At what pressure would the density of BaClF (P4/nmm) reach 4.85 g/cm³, within 0.02 g/cm³? Calculations with PBEsol in VASP were used to find out. Only a fixed set of settings was available for the simulations: 0, 1.5, 3 and 4.5 GPa.

The initial run was made at 0 GPa and gave 4.72 g/cm³. The value so far was too low. Since pressure raises the density, the next run used 3 GPa, which gave 4.99 g/cm³. A straight line through the last two runs reached the target at about 1.4 GPa. The nearest available setting was 1.5 GPa, which gave 4.86 g/cm³. With that, the target of 4.85 g/cm³ was met, and the search stopped.